**Tuning the in-plane stress of Ti2NiWSi4 (Pm) by biaxial strain in the (001) plane**

Here we look for the biaxial strain in the (001) plane at which the in-plane stress of Ti2NiWSi4 (Pm) equals 2.965 GPa, within 0.600 GPa, based on PBEsol calculations in VASP. Runs are available only at the following settings: -2.4, -1.2, +1.2 and +2.4 %.

The search starts at +2.4 %, which gives 5.576 GPa. The value so far is too high. Since more stretching needs more tensile stress, the next setting to try is +1.2 %, and it gives 3.033 GPa. That is within the tolerance of the target, so the search ends after two runs in total.